### A screen of crystals that contain niobium for a given mean nearest-neighbour distance

We look for a mean nearest-neighbour distance of 2.1660 Å, within 0.0200 Å, among 8 crystals that contain niobium. Each candidate is calculated separately. The method is MACE-MPA-0, the program MACE 0.3.16.

The table gives the known mean atomic mass of each candidate.

| candidate | structure | mean atomic mass (u) |
|---|---|---|
| LaTiTaNbO8 | P2 | 49 |
| NbIrRu2O8 | Imm2 | 51 |
| Ta3NbO8 | Cm | 64 |
| NbCu | WC type | 78 |
| Nb2Co7 | C2/m | 66 |
| Ba2HfNbO6 | P4/mmm | 64 |
| Nb2N | P-31m | 67 |
| Hf2TaNbC4 | C2/m | 85 |

Earlier results hold a useful hint for crystals that contain niobium. Those with a higher mean atomic mass tend to have a larger mean nearest-neighbour distance. So the mean atomic mass guides the search.

We begin with NbCu and obtain 2.8066 Å. Too high. We need a lower mean atomic mass, so we take LaTiTaNbO8 (49 u). It gives 1.9599 Å. This lies below the target. So we move to a higher mean atomic mass. Ta3NbO8 has 64 u and gives 1.9785 Å. This is too low. So we pick a crystal with a higher mean atomic mass: Nb2N, with 67 u. It gives 2.1775 Å. This crystal meets the target of 2.1660 Å. The search ends after four runs.